**Finding the strain along [100] under uniaxial stress that gives WSnO5 (Pm) the wanted density**

Here the target is a density of 6.775 g/cm³ for WSnO5 (Pm), within 0.010 g/cm³, and the quantity we vary is the strain along [100] under uniaxial stress. Calculations are done with PBEsol in VASP. Keep in mind that calculations are available only at -2.4, -1.2, 0, +1.2 and +2.4 %, so the answer has to be one of these settings.

The first run, at 0 %, gives 6.650 g/cm³. So far the result is too low. Recall that stretching a crystal usually lowers its density. Following that, we try -1.2 % next and obtain 6.708 g/cm³. Fitting a straight line to the last two results suggests -2.6 %. Rounding to the nearest available setting, we run -2.4 % and get 6.768 g/cm³. This is within the tolerance, so the search stops here.

To close, the table shows all runs in the order in which they were made.

| strain (%) | density (g/cm³) |
|---|---|
| 0 | 6.650 |
| -1.2 | 6.708 |
| -2.4 | 6.768 |